To locate the pressure that brings the density of Zr2TiVSi4 (Pmm2) to 5.023 g/cm³ (tolerance 0.020 g/cm³), we carried out a series of MACE-MPA-0 calculations with MACE. Calculations are available only at the following settings: 0, 3, 6, 9 and 12 GPa.

The first setting, 6 GPa, gives a value of 5.251 g/cm³. Because pressure raises the density, a value that is too high indicates on which side the target lies. The next run was therefore made at 3 GPa and yielded 5.140 g/cm³.

From a linear estimate based on the last two runs, the target should be reached near −0.2 GPa. The run at 0 GPa, the nearest available setting, gives 5.025 g/cm³. With the target of 5.023 g/cm³ reproduced within the tolerance, the search is complete.

The complete set of runs is given in the following table, ordered as they were performed.

```
pressure (GPa)  density (g/cm³)
6                         5.251
3                         5.140
0                         5.025
```